**Biaxial strain in the (001) plane as a control parameter for the band gap of Sr2ZrHfO6 (I4/m)**

Calculations at the PBE level with Quantum ESPRESSO 7.5 were used to find the biaxial strain in the (001) plane for which the band gap of Sr2ZrHfO6 (I4/m) equals 3.95 eV to within 0.01 eV. Prior to these calculations, all structures were relaxed at the PBEsol level. No runs are possible at settings other than -0.8, 0, +0.8 and +1.6 %.

A value of 3.99 eV resulted from the initial run at 0 %. As the result exceeded the target and one run does not indicate the direction, a second calculation was performed at +0.8 %, yielding 3.95 eV. The deviation from the target of 3.95 eV is smaller than the tolerance, and the search was stopped at this point.